The question is what strain along [110] under uniaxial stress brings the mean nearest-neighbour distance of C (diamond) to 1.535 Å, give or take 0.001 Å. It is settled by GFN1-xTB calculations in tblite. No setting other than -1.5, -1, -0.5 and 0 % can be run.

At -1.5 %, the first calculation gives 1.524 Å. -1 % is tried next because the value so far is too low and stretching a crystal usually moves its atoms apart. The result is 1.527 Å. A straight line through the last two runs reaches the target at about +0.33 %. The nearest available setting, 0 %, gives 1.535 Å. That is within the tolerance, so the search ends here.